For GdVO4 (I4_1/amd), which biaxial strain in the (001) plane gives a density of 5.140 g/cm³, within 0.010 g/cm³? I find out by running SevenNet-0 calculations in SevenNet 0.13.0. For this exercise, runs are possible at -2, -1, 0, +1 and +2 % only.

I start at 0 % and get 5.286 g/cm³. With the value too high, I look at what we know: stretching a crystal usually lowers its density. This points me to +1 %, and that run gives 5.214 g/cm³. The linear estimate from the last two runs is about +2.0 %. I use +2 %, the nearest available setting, which gives 5.142 g/cm³. Close enough: the search finishes here, after three runs in total.